### Finding a crystal with a chosen band gap among crystals that contain cadmium

We have 12 crystals that contain cadmium and want the one whose band gap is 2.324 eV, give or take 0.090 eV. Each candidate is calculated separately with LDA in SIESTA. Before these calculations, the structures had been relaxed with a different method, r2SCAN. The table below gives the known mean atomic mass of each candidate.

```json
[
  {"candidate": "Cd6TeSeS4 (Cm)", "mean atomic mass (u)": 84.1},
  {"candidate": "Cd5HgS6 (Cm)", "mean atomic mass (u)": 79.6},
  {"candidate": "Cd2SeS (P3m1)", "mean atomic mass (u)": 84.0},
  {"candidate": "In4CdAs4S (R3m)", "mean atomic mass (u)": 90.3},
  {"candidate": "CdHgTeSe (R3m)", "mean atomic mass (u)": 129.9},
  {"candidate": "Zn2CdO3 (P3m1)", "mean atomic mass (u)": 48.5},
  {"candidate": "CaZn10Cd (P6/mmm)", "mean atomic mass (u)": 67.2},
  {"candidate": "ZnCd4Te4Se (R3m)", "mean atomic mass (u)": 110.4},
  {"candidate": "ZnAl4CdO8 (F-43m)", "mean atomic mass (u)": 29.6},
  {"candidate": "Zn2CdHg3Se3S3 (P31m)", "mean atomic mass (u)": 98.2},
  {"candidate": "Na2CdSiO4 (C222_1)", "mean atomic mass (u)": 31.3},
  {"candidate": "CdO2 (Pa-3)", "mean atomic mass (u)": 48.1}
]
```

For crystals that contain cadmium, previous results suggest that the mean atomic mass and the band gap tend to move in opposite directions. So a candidate with a higher mean atomic mass is likely to have a smaller band gap.

1. The first candidate is ZnCd4Te4Se, and its band gap comes out at 0.310 eV.
2. To bring the value up, the next candidate needs a lower mean atomic mass. That is Zn2CdO3, with 48.5 u, which gives 0.000 eV.
3. Contrary to the rule of thumb, Zn2CdO3 ends up further from the target, so other things besides the mean atomic mass matter. We are below the target, so I chose ZnAl4CdO8, which has a lower mean atomic mass (29.6 u). The calculation gives 3.317 eV.
4. A linear estimate from the last two results suggests a mean atomic mass of about 35.3 u. Among those left, Na2CdSiO4 is closest with 31.3 u. Its result is 2.355 eV.

So this crystal is the one, found after four runs.